I want to find the share of Al replaced by Ga at which the band gap of AlInO3 (R3c) reaches 1.48 eV, within 0.04 eV, using PBE+D3 calculations in VASP 6.6.1. I used structures relaxed beforehand with PBE. My runs have to be done at one of 0, 25, 50, 75 and 100 %.

Run 1 at 0 %: 2.30 eV. My starting point was already at the end of the range, and the result there was too high. That leaves only one direction to go, so the next run was 50 %, which gave 1.97 eV. Still short of the target after a step the right way. I tried 100 %, further on: 1.48 eV. This is within tolerance, so the search ends after three runs.